The question here is at which share of Si replaced by Ti the volume per atom of SiO2 (P3_121) reaches 18.897 Å³, within 0.400 Å³. Calculations with PBEsol in Quantum ESPRESSO are used to answer it. Runs are possible at 0, 33.3, 66.7 and 100 % and at no other setting.

A first run at 33.3 % gives 14.659 Å³.

This is too low, and one run alone does not show which way to go, so a second run is made at 0 %. It gives 12.813 Å³.

The direction was wrong. A run on the other side, at 66.7 %, gives 17.550 Å³.

A straight line through the last two runs reaches the target at about 86 %. The nearest available setting is 100 %, which gives 19.654 Å³.

No available setting meets the tolerance. The target of 18.897 Å³ lies between the results for the neighbouring settings 66.7 % and 100 %, but neither result is close enough. The nearer one is 100 %, at 19.654 Å³. A straight line between the two results reaches 18.897 Å³ at about 88 %.